Which of the crystals of space group C2/c has the wanted band gap

The task is to find, among 12 crystals of space group C2/c, a crystal whose band gap is 4.00 eV within 0.20 eV. Calculations with PBEsol in GPAW 26.7.0 treat one candidate after another.

The candidates and their formation energies, as found in earlier calculations, are these:

\begin{tabular}{lr}
\hline
candidate & formation energy (eV/atom) \\
\hline
LuNbO4 & -3.22 \\
CrSeO4 & -0.88 \\
SrZnSi2O6 & -2.63 \\
Zr3HfSe8 & -1.21 \\
CsSbO2 & -1.55 \\
Zr3HfS8 & -1.51 \\
HfTi2CN2 & -1.59 \\
K2HfF6 & -3.43 \\
Zn2Te3O8 & -1.25 \\
Sr2ScNbO6 & -3.23 \\
Zr3HfO8 & -3.53 \\
AlInSe2 & -0.64 \\
\hline
\end{tabular}

Among crystals of space group C2/c, a higher formation energy has mostly gone with a smaller band gap in earlier results, and the search uses this.

First comes AlInSe2, whose band gap is 0.00 eV.

This is too low, so a crystal with a lower formation energy is next: SrZnSi2O6, with -2.63 eV/atom. It gives 4.09 eV.

This result lies within the tolerance, which identifies the crystal being searched for.